The question is at which biaxial strain in the (001) plane the volume per atom of SiO2 (Fddd) reaches 13.97 Å³, within 0.01 Å³. It is answered by PET-OMAD-S calculations in UPET. No settings other than -0.5, 0, +0.5 and +1 % are accessible for the runs.

At 0 %, a value of 13.86 Å³ is found in the first run. Because stretching a crystal usually gives it more volume, a value that is too low indicates on which side the next setting should lie. The setting +1 % was taken and yielded 13.97 Å³. Since the tolerance is satisfied, the search stops at this point, after two runs.